**Search for a prescribed band gap among crystals of four elements**

Using PySCF with B3PW91, we screen 10 crystals of four elements one by one for a band gap of 2.04 eV within 0.04 eV. Geometries come from an earlier relaxation with PBEsol. Known values of mean atomic mass for all candidates are given below.

```
candidate          mean atomic mass (u)
ScGaCu2O4 (P-3m1)                 38.22
Cd3HgSeS3 (Pm)                    89.12
AlInAsP (R3m)                     61.92
Sc2AlGaN4 (P3m1)                  30.33
Al3GaSbAs3 (Pmm2)                 62.15
Cu3TeS3Cl (R3m)                   56.23
RbTiCuN2 (P-4m2)                  44.98
Sn4TeSeS2 (Pm)                    93.19
KTiCuN2 (P-4m2)                   35.70
GaB3SbAs3 (Pmm2)                  56.08
```

For crystals of four elements, earlier results link a higher mean atomic mass mostly to a smaller band gap. This guides the selection.

Sn4TeSeS2 is tried first, with a band gap of 1.18 eV.

The result falls short of the target. Next is Al3GaSbAs3, with a lower mean atomic mass of 62.15 u, which yields 2.04 eV.

This crystal is the one sought, and the search ends.